Which of 13 films with (11-20) faces has an ionisation energy of 4.99 eV, within 0.10 eV? We calculate the ionisation energy candidate by candidate with HSE06 in VASP. Earlier calculations give the band gap for every candidate, as the following table shows.

| candidate | crystal structure | film | band gap (eV) |
|---|---|---|---|
| La2MgHfO6(11-20) | R-3 | 11.4 Å | 5.17 |
| SrTa2O6(11-20) | P-31m | 10.6 Å | 5.83 |
| CdCN2(11-20) | R-3m | 15.9 Å | 3.34 |
| CsIBr2(11-20) | R-3m | 9.6 Å | 2.86 |
| AlBN2(11-20) | R3m | 5.7 Å | 3.92 |
| ZnSiO3(11-20) | R-3 | 9.5 Å | 4.77 |
| InBiO3(11-20) | R3c | 11.7 Å | 3.69 |
| Hf2CN4(11-20) | P-3m1 | 5.3 Å | 2.55 |
| Mg2CdHgTe4(11-20) | P3m1 | 9.2 Å | 2.36 |
| ZnAlAsSe(11-20) | R3m | 6.0 Å | 1.77 |
| Mg2Zn3TeSe4(11-20) | R3m | 8.2 Å | 2.96 |
| ScInSe2(11-20) | R3m | 9.6 Å | 1.44 |
| In2O3(11-20) | R-3c | 11.0 Å | 2.01 |

The choice follows a trend seen in earlier results for films with (11-20) faces. Those with a larger band gap mostly also have a higher ionisation energy.

1. We start with Mg2CdHgTe4(11-20). The calculation gives 5.92 eV.
2. To lower the result, we pick ZnAlAsSe(11-20), whose band gap is smaller at 1.77 eV. The calculation gives 6.00 eV.
3. The rule of thumb fails for ZnAlAsSe(11-20), so more than the band gap matters here. We go on with the search. Since the result is too high, we go to a smaller band gap: ScInSe2(11-20), at 1.44 eV, gives 5.00 eV.

The result lies within the tolerance. We take this crystal as the answer and end the search.